Screening crystals of space group I4mm that contain germanium for a specified c-axis product of resistivity and mean free path

Among 11 crystals of space group I4mm that contain germanium, a c-axis product of resistivity and mean free path of 21.11 ×10⁻¹⁶ Ω m², within 3.00 ×10⁻¹⁶ Ω m², is sought. Each candidate is calculated in turn with r2SCAN in the unnamed code.

Values of the volume per atom, taken from earlier calculations, are listed for all candidates.

```
candidate  volume per atom (Å³)
SrPdGe3                   20.68
SrMg2InGe                 25.49
BaAuSi2Ge                 21.51
BaIn2AuGe                 25.97
SrNiGe3                   18.99
BaAl2AuGe                 22.46
LaRhGe3                   19.85
SrRhGe3                   20.13
WSiGe                     14.22
BaCuGe3                   21.19
SrIrGe3                   20.25
```

Earlier results for crystals of space group I4mm that contain germanium show that a larger volume per atom mostly goes with a larger c-axis product of resistivity and mean free path. This guides the choice of candidates.

The search starts with SrRhGe3, which gives 14.74 ×10⁻¹⁶ Ω m². The value lies below the target, so SrPdGe3 is chosen for its larger volume per atom, 20.68 Å³. It yields 21.06 ×10⁻¹⁶ Ω m². That is close enough to the target, and this crystal is the one looked for.